**Screening crystals with the zinc-blende structure by mean nearest-neighbour distance**

This search goes through 12 crystals with the zinc-blende structure looking for a mean nearest-neighbour distance of 2.8280 Å (tolerance 0.0300 Å). Each candidate is calculated on its own, using MS2 in GPAW. The mean atomic mass of each candidate is already known:

<table>
<tr><th>candidate</th><th>mean atomic mass (u)</th></tr>
<tr><td>AgSe</td><td>93.4</td></tr>
<tr><td>TiC</td><td>29.9</td></tr>
<tr><td>GePb</td><td>139.9</td></tr>
<tr><td>ZnSe</td><td>72.2</td></tr>
<tr><td>InAs</td><td>94.9</td></tr>
<tr><td>SiC</td><td>20.0</td></tr>
<tr><td>HgTe</td><td>164.1</td></tr>
<tr><td>CdTe</td><td>120.0</td></tr>
<tr><td>GaN</td><td>41.9</td></tr>
<tr><td>GeSn</td><td>95.7</td></tr>
<tr><td>InBi</td><td>161.9</td></tr>
<tr><td>ZnS</td><td>48.7</td></tr>
</table>

The choice is guided by earlier results for crystals with the zinc-blende structure, where a higher mean atomic mass mostly came with a larger mean nearest-neighbour distance.

1. The first run is GeSn, giving 2.6432 Å.
2. Below target. Next is CdTe, with a higher mean atomic mass (120.0 u). Result: 2.8107 Å.

This is the crystal we were looking for, found after two runs.